Tuning the band gap of ZnCd3Te4 (Cm) by share of Cd replaced by Mg

The question is at which share of Cd replaced by Mg the band gap of ZnCd3Te4 (Cm) reaches 0.765 eV, within 0.040 eV. Calculations with LDA in CP2K answer it. Runs are available only at the following settings: 0, 33.3, 66.7 and 100 %.

A first calculation at 33.3 % yields 1.022 eV. The value is too high. One run gives no direction. The second run, at 66.7 %, yields 1.355 eV. A linear estimate from the last two runs puts the target near 8 %. The run is made at 0 %, the closest setting. The result is 0.744 eV. This is close enough to the target. No further runs are needed.